For Sn (I4_1/amd), I look for the strain along [100] under uniaxial stress that brings the minimum optical phonon frequency to 40.5 cm⁻¹, with a tolerance of 0.9 cm⁻¹. Each run is a PBEsol calculation in the unnamed code. The settings at which I am able to carry out runs are -3.6, -2.4, -1.2 and 0 %.

I start with a run at 0 % and obtain 44.0 cm⁻¹. At the extreme setting I started from, the result was too high. With just one direction left open, -1.2 % is next, and it gives 42.6 cm⁻¹. The change was in the right direction, though not large enough. A run further on, at -2.4 %, yields 38.1 cm⁻¹. Between the neighbouring settings -2.4 % and -1.2 % the result passes 40.5 cm⁻¹, but neither of them comes within the tolerance. Of the two, -1.2 % is closer, giving 42.6 cm⁻¹. If I draw a straight line between them, it meets the target at roughly -1.8 %.